The question in this section is which of 10 films with (11-20) faces has a maximum atomic spin moment of 1.986 μB, to within 0.100 μB. The maximum atomic spin moment was calculated one candidate at a time with PBEsol in GPAW.

The mean nearest-neighbour distance of each candidate is already known from earlier calculations and is listed in the table below.

| candidate | crystal structure | film | mean nearest-neighbour distance (Å) |
|---|---|---|---|
| VSe(11-20) | NiAs type | 3.6 Å | 2.49 |
| FeNi(11-20) | WC type | 7.4 Å | 2.42 |
| V2PSe(11-20) | – | 7 Å, P at the surface | 2.36 |
| TiV2N3(11-20) | – | 8 Å, Ti at the surface | 2.00 |
| FeNiAs2(11-20) | – | 7 Å, Fe at the surface | 2.35 |
| Al2Co(11-20) | P-3m1 | 5.5 Å | 2.37 |
| MnCdTe2(11-20) | P-3m1 | 8.3 Å | 2.82 |
| MnZnS2(11-20) | P3m1 | 3.8 Å | 2.27 |
| Mg3Zn5Ni2O10(11-20) | – | 8 Å, Ni at the surface | 2.01 |
| CoCu2(11-20) | CdI2 type | 3.7 Å | 2.38 |

In earlier results for films with (11-20) faces, the mean nearest-neighbour distance and the maximum atomic spin moment mostly rise together, with a larger mean nearest-neighbour distance going with a larger maximum atomic spin moment, and this guided the choice. First, TiV2N3(11-20) was calculated, and the result is 0.360 μB. The result falls short of the target, so MnZnS2(11-20) was chosen for its larger mean nearest-neighbour distance (2.27 Å). It gives 4.146 μB. The value is above the target, so the next candidate has a smaller mean nearest-neighbour distance. This is Mg3Zn5Ni2O10(11-20) (2.01 Å), which gives 1.444 μB. The closest result obtained was 1.444 μB, for Mg3Zn5Ni2O10(11-20). According to the trend in the results and the guiding rule, a mean nearest-neighbour distance between 2.01 Å and 2.27 Å would be needed, but no candidate left to try had a value in that range, and so the search was brought to an end at this point.